# Finding a crystal of the right band gap among crystals of space group P3m1 that contain sulfur

The task is to find which of 9 crystals of space group P3m1 that contain sulfur has a band gap of 2.9 eV, within 0.1 eV. The band gap is calculated for one candidate at a time, with PBE0 in VASP. The calculations use crystal structures that had already been relaxed with another method, LDA.

The mean atomic mass is already known for every candidate and is listed below:

```json
[
  {"candidate": "MgZn2S3", "mean atomic mass (u)": 42},
  {"candidate": "Cd3TeS2", "mean atomic mass (u)": 88},
  {"candidate": "Cd2SeS", "mean atomic mass (u)": 84},
  {"candidate": "Mg2SeS", "mean atomic mass (u)": 40},
  {"candidate": "Mg3TeS2", "mean atomic mass (u)": 44},
  {"candidate": "Zn2SeS", "mean atomic mass (u)": 60},
  {"candidate": "ZnHgS2", "mean atomic mass (u)": 83},
  {"candidate": "ZnCdSeS", "mean atomic mass (u)": 72},
  {"candidate": "Zn3TeS2", "mean atomic mass (u)": 65}
]
```

Among crystals of space group P3m1 that contain sulfur, a higher mean atomic mass has mostly gone together with a smaller band gap in earlier results. This trend, which we apply only within crystals of space group P3m1 that contain sulfur, guides our choice. Beginning with Zn3TeS2, we find a band gap of 2.1 eV. That is too low, so the next candidate should have a lower mean atomic mass: Mg3TeS2, with 44 u, which gives 2.9 eV. We have therefore found the crystal in question and can stop here.